Find the biaxial strain in the (001) plane for which the minimum direct gap of CsCdF3 (cubic perovskite) is 4.093 eV, to within 0.020 eV. The minimum direct gap comes from PBEsol calculations in FLEUR. The crystal structures were relaxed beforehand with r2SCAN, a different method from the one used here. The available settings are -2, -1, 0, +1 and +2 %. There are no runs at any other setting.

We start at -1 %. That gives 4.361 eV. Too high, and one run alone gives no direction. At 0 % the result is 4.298 eV. Closer, but not there yet. Further in the same direction, at +1 %, we get 4.193 eV. A linear estimate from the last two runs gives about +2.0 %. The closest available setting is +2 %, and it gives 4.088 eV. That meets the target of 4.093 eV within the tolerance, which ends the search.